We want the in-plane stress of Ti5Mo2C3N4 (Cm) to come to 16.034 GPa, give or take 2.000 GPa, and we look for the biaxial strain in the (001) plane that does this. Each run is a MACE-MPA-0 calculation in MACE 0.3.16. We can only run the calculation at the following settings: -3, -1.5, +1.5 and +3 %.

We begin with -1.5 %, which gives -10.030 GPa. The value so far is too low. Since more stretching needs more tensile stress, the next run uses +3 %, which gives 15.820 GPa. This matches the target of 16.034 GPa within the tolerance, so the search stops after two runs.